Among 12 crystals of space group I-42m, we look for one whose maximum zone-centre phonon frequency without LO shift equals 715.6 cm⁻¹, within 20.0 cm⁻¹, calculating one candidate after another with SevenNet-0 in SevenNet 0.13.0. Below, each candidate appears with its known mean atomic mass.

```
candidate,mean atomic mass (u)
SrCaZr2O6,40.6
HfZnCu2S4,62.4
NaLaZr2O6,44.0
Na3NbO8,24.2
SrZr2PbO6,57.3
NaLaSn2O6,49.5
ZrHf2TiSe8,94.0
CaTi2PbO6,43.9
BaSrHf2O6,67.8
TiZnCu2Se4,69.5
SrCaTa2O6,58.6
SrHfAl2O6,41.6
```

Earlier results for crystals of space group I-42m show that those with a higher mean atomic mass mostly have a lower maximum zone-centre phonon frequency without LO shift. This guides the choice of the next candidate. For the first candidate, Na3NbO8, the calculation yields a maximum zone-centre phonon frequency without LO shift of 852.4 cm⁻¹. The result lies above the target. We move to a higher mean atomic mass and take SrCaZr2O6 (40.6 u), which yields 782.0 cm⁻¹. The last two results suggest, by a linear estimate, a mean atomic mass of about 56.1 u, so the next candidate is SrZr2PbO6 (57.3 u). Its result is 766.1 cm⁻¹. Since the value is too high, the next choice is HfZnCu2S4, with a higher mean atomic mass of 62.4 u. The calculation returns 365.2 cm⁻¹. A straight line through the last two results puts the target at a mean atomic mass of about 57.9 u. Of the remaining candidates, SrCaTa2O6 comes nearest (58.6 u) and gives 717.5 cm⁻¹. The search therefore ends with this crystal as the one sought.